Searching among crystals that contain tin for a chosen mean nearest-neighbour distance

The task is to find, among 11 crystals that contain tin, a crystal with a mean nearest-neighbour distance of 2.901 Å, within 0.030 Å. We calculate the mean nearest-neighbour distance for one candidate after another, with MACE-MPA-0 in MACE 0.3.16. The table below lists the mean atomic mass of each candidate, which is already known.

```
candidate           mean atomic mass (u)
Cu2SnO4 (Pbam)                     44.26
Li2ZnSnS4 (Pmn2_1)                 40.78
LuGaSn (Imma)                     121.13
Zr3Sn3P5N3 (P-6)                   59.05
Zn3Ag3GeSn (Pm)                    88.89
BaAl2SnO6 (R3)                     40.60
RbYSn2O6 (I-42m)                   50.78
Mn2FeSnC (P4/mmm)                  59.29
TiSnPb2O6 (Pm)                     67.70
MnCu2SnS4 (I-42m)                  53.62
Ge3Sn7C2 (P3m1)                    89.41
```

For crystals that contain tin, earlier results suggest a simple trend: the mean atomic mass and the mean nearest-neighbour distance tend to rise together, so a higher mean atomic mass mostly means a larger mean nearest-neighbour distance. We let this trend guide the search.

The calculation for Zr3Sn3P5N3 comes first and gives 2.240 Å. We are below the target, and a crystal with a higher mean atomic mass comes next: LuGaSn, at 121.13 u. Its result is 2.894 Å. This is close enough to the target, so we have found the crystal in question.